## Locating a target mean nearest-neighbour distance among crystals that contain lithium

Using PBE in Quantum ESPRESSO 7.5, candidates from 12 crystals that contain lithium are calculated one after another to find a mean nearest-neighbour distance of 2.916 Å, within 0.040 Å.

The table below lists the mean atomic mass, already known, for each candidate.

<table>
<tr><th>candidate</th><th>structure</th><th>mean atomic mass (u)</th></tr>
<tr><td>KLiTaNbO6</td><td>C2</td><td>41.6</td></tr>
<tr><td>LiZnN</td><td>half-Heusler</td><td>28.8</td></tr>
<tr><td>Ca2LiBiO4</td><td>P4/mmm</td><td>45.0</td></tr>
<tr><td>RbLi2I3</td><td>Immm</td><td>80.0</td></tr>
<tr><td>Li2InAg</td><td>F-43m</td><td>59.1</td></tr>
<tr><td>LiYTeO</td><td>P3m1</td><td>59.9</td></tr>
<tr><td>Li8V2SbAsO12</td><td>C2</td><td>22.8</td></tr>
<tr><td>Li2NCl</td><td>P-6m2</td><td>15.8</td></tr>
<tr><td>Li4SO</td><td>P-43m</td><td>12.6</td></tr>
<tr><td>LiMg2Hg</td><td>Heusler</td><td>64.0</td></tr>
<tr><td>LiPd2AsO4</td><td>P4/nmm</td><td>44.8</td></tr>
<tr><td>CsLiTa2O6</td><td>Fm-3m</td><td>59.8</td></tr>
</table>

The choice draws on earlier results for crystals that contain lithium: those with a higher mean atomic mass mostly show a larger mean nearest-neighbour distance. For LiZnN, the first candidate, the mean nearest-neighbour distance comes out as 2.129 Å. With the result too low, LiMg2Hg is chosen for its higher mean atomic mass of 64.0 u. It yields 2.938 Å. With this result, the crystal sought has been found.